Search log for MnCo2WP2 (Pmn2_1): which biaxial strain in the (100) plane gives a volume per atom of 11.826 Å³, with a tolerance of 0.020 Å³? Each point is a MACE-MPA-0 calculation in MACE 0.3.16. Only 0, +1, +2 and +3 % are available as settings for the runs.

Run 1, at 0 %, comes out at 11.581 Å³.

Result too low at this point. It is known that stretching a crystal usually gives it more volume. Following that, +1 % was tried and gave 11.707 Å³.

Fitting a straight line to the last pair of runs points to about +1.9 %. At +2 %, the nearest setting on offer, the result is 11.826 Å³.

Close enough to 11.826 Å³. Done after three runs.